Using PET-OMat-S in UPET, I calculate the density of 11 crystals of space group P2/m one at a time until one gives 6.1 g/cm³ within 0.2 g/cm³. For all candidates, the mean atomic mass is known in advance:

\begin{tabular}{lr}
\hline
candidate & mean atomic mass (u) \\
\hline
Nb7MoN8 & 54 \\
ZrSi2GeO8 & 29 \\
Ta3NbO8 & 64 \\
RbMg4ScAs4 & 53 \\
Al3CoNi2 & 43 \\
Pb6Te2SeS3 & 139 \\
VCuI2F & 77 \\
Si3GeO8 & 24 \\
ZrTi2CrN4 & 37 \\
MgZnC2N4 & 21 \\
ZrNb7N8 & 53 \\
\hline
\end{tabular}

My choice was guided by earlier results for crystals of space group P2/m. In these, a higher mean atomic mass mostly comes with a higher density.

1. MgZnC2N4 comes first, and its density is 3.2 g/cm³.
2. To bring the value up, I pick Ta3NbO8, with a higher mean atomic mass (64 u), and get 8.8 g/cm³.
3. A linear estimate gives a mean atomic mass of about 43 u. The nearest remaining candidate is Al3CoNi2 with 43 u, and its result is 6.0 g/cm³.

This is the crystal I was looking for.